## The effective electron mass of Li2TaNbO6 (C2) as a function of strain along [001] under uniaxial stress, with a search for a target value

Using PBEsol in VASP, I searched for the strain along [001] under uniaxial stress that gives Li2TaNbO6 (C2) an effective electron mass of 1.83 mₑ, within 0.04 mₑ. Runs were possible only at -1, -0.5, 0, +0.5 and +1 %, so the answer is limited to these settings.

I start at 0 %, which gives 1.65 mₑ. That is too low, and from one run I cannot tell which way to go, so I make a second run at +1 %. It gives 1.94 mₑ. A linear estimate gives about +0.62 %. The nearest setting to that is +0.5 %, where the result is 1.76 mₑ. No setting meets the tolerance. The target of 1.83 mₑ lies between the results for +0.5 % and +1 %, which are neighbours, but neither is close enough. The closest is +0.5 % with 1.76 mₑ, and a straight line between the two results reaches the target at about +0.69 %.